The biaxial strain in the (110) plane at which GeSn (I-4m2) attains a density of 7.01 g/cm³, within 0.01 g/cm³, is sought through calculations with PET-OMAD-S in UPET. Values exist only at -1, -0.5, 0, +0.5 and +1 %, with no intermediate settings.

The first run, at -0.5 %, gives 7.09 g/cm³.
The result is too high, and because stretching a crystal usually lowers its density, the correction points toward 0 %. The run there gives 7.05 g/cm³.
A linear estimate places the target at about +0.50 %. The run at the nearest setting, +0.5 %, yields 7.01 g/cm³.
The target of 7.01 g/cm³ is thus met within the tolerance.

The runs described above are listed below in the order performed.

\begin{tabular}{lr}
\hline
strain (\%) & density (g/cm³) \\
\hline
-0.5 & 7.09 \\
0 & 7.05 \\
0.5 & 7.01 \\
\hline
\end{tabular}